The question addressed here was at which biaxial strain in the (0001) plane the strain normal to the plane of NbFeSe4 (P-6m2) would equal 0.658 % to within 0.100 %. It was answered with rev-vdW-DF2 calculations in VASP 6.6.1. The grid of settings comprised -2.4, -1.2, +1.2 and +2.4 % only.

The initial setting was +1.2 %, giving −0.589 %. The value obtained so far was too low. Since a crystal that is stretched in a plane usually gets thinner across it, the next run used −1.2 %, which gave 0.655 %. The result met the target of 0.658 % within the tolerance, so no further runs were made.